Adjusting the pressure to obtain a given lattice parameter a in TaVO5 (Pm)

I looked for the pressure at which the lattice parameter a of TaVO5 (Pm) reaches 3.77 Å, within 0.01 Å, by calculating it with r2SCAN in VASP. Only 0, 1.5, 3 and 4.5 GPa can be used as settings.

I started at 0 GPa, which gives 3.79 Å. I found the value to be too high. As pressure usually shortens the lattice parameters, the next setting to try was 1.5 GPa, and it gave 3.77 Å. That is close enough to the target of 3.77 Å, and no further runs were needed.